We wanted to find the pressure at which CsO (Immm) had a volume per atom of 26.513 Å³, give or take 0.200 Å³. For that we ran PBE in VASP 6.6.1. Only the settings 0, 1, 2 and 4 GPa are admissible for the calculations.

To begin with we ran at 0 GPa, and the result was 27.631 Å³. Since pressure lowers the volume per atom, and our value was too high, we went to 2 GPa next. It came out at 25.505 Å³. Joining the last two results with a straight line pointed to about 1.1 GPa for the target. The run at 1 GPa, the nearest available setting, gave 26.435 Å³. That landed within the tolerance, which ended the search.